This section searches for the pressure that gives YSc2GaN4 (Cm) a volume per atom of 11.50 Å³, with a tolerance of 0.04 Å³. All runs use PET-OMat-S+D3(BJ), as implemented in UPET 0.3.1. The available settings are limited to 0, 4, 8, 12 and 16 GPa.

At 0 GPa, the first run yields 11.75 Å³.

The value so far is too high. Since pressure lowers the volume per atom, the next setting is 8 GPa, which gives 11.25 Å³.

From a linear estimate through the last two points, the target lies at about 4.0 GPa. The run at the nearest available setting, 4 GPa, gives 11.49 Å³.

With this result inside the tolerance, the search is complete after three runs.